Suppose we want the volume per atom of NiPdSi2 (P2_1) to be 13.105 Å³, within 0.004 Å³. At which biaxial strain in the (010) plane does this happen? We find out through calculations with PBE, run in VASP. Only -1, -0.5, 0, +0.5 and +1 % are available as settings for the runs, and any answer must be chosen from among them.

We begin with a first run at 0 %, which gives 13.084 Å³. Because the current value is too low, we need to push it the other way. Here a basic physical fact helps: stretching a crystal usually gives it more volume. Following it, we choose +1 % and obtain 13.129 Å³.

From a linear estimate based on the latest two runs, the target should be reached at about +0.47 %. We choose +0.5 % as the nearest setting and obtain 13.105 Å³. The result lies within the tolerance, which means the search is finished. Reaching 13.105 Å³ took three runs.